The Debye temperature of 10 crystals that contain selenium is calculated one by one with PET-OMAD-S in UPET until one comes to 210 K within 4 K. Each candidate with its known mean atomic mass:

```
candidate	structure	mean atomic mass (u)
In6Se7	P2_1/m	95.5
Ga2CdSe4	I-4	81.1
ZnCu2SiSe4	I-42m	67.1
SnSe	rock salt	98.8
AlAgSe2	I-42d	73.2
Zn2Pb6Se5S3	Pm	116.6
GaAuSiSe4	I-4	87.2
Y2SeS	P4/mmm	72.2
Mg6TeSe3S2	C2	47.9
Zn2TeSe	P-4m2	84.3
```

Earlier results for crystals that contain selenium show that those with a higher mean atomic mass mostly have a lower Debye temperature. This trend guides the choice of candidates, and it applies only to crystals that contain selenium.

A first calculation for ZnCu2SiSe4 yields 282 K.

The next candidate, In6Se7, has a higher mean atomic mass of 95.5 u and gives 186 K.

By linear estimate from the last two results, the target lies near a mean atomic mass of 88.4 u. The closest remaining candidate, GaAuSiSe4 at 87.2 u, gives 208 K.

The search stops here, since this crystal meets the target. Total: three runs.